Our goal is a crystal with a bulk modulus of 164.67 GPa, within 5.00 GPa, chosen from 11 crystals of the Cu3Au type. The calculations use PET-OMat-S in UPET, and we run them for one candidate at a time.

Here are the candidates together with their mean nearest-neighbour distances, taken from earlier calculations.

| candidate | mean nearest-neighbour distance (Å) |
|---|---|
| VAu3 | 2.9158 |
| LaGa3 | 3.1666 |
| CuAg3 | 2.8504 |
| RhRu3 | 2.6949 |
| LaIn3 | 3.3914 |
| Mn3Ge | 2.5854 |
| LaTl3 | 3.4690 |
| FeCu3 | 2.5682 |
| Zn3Ni | 2.6479 |
| ScSi3 | 2.8006 |
| ZrAl3 | 2.9055 |

Earlier results for crystals of the Cu3Au type show that those with a larger mean nearest-neighbour distance mostly have a lower bulk modulus. We can use this to guide our choice among the candidates.

We begin the search with ScSi3. The result is 73.40 GPa.

Too low, so next comes Mn3Ge with a smaller mean nearest-neighbour distance of 2.5854 Å, giving 164.64 GPa.

Because this result is within the tolerance, this crystal is the one we were looking for.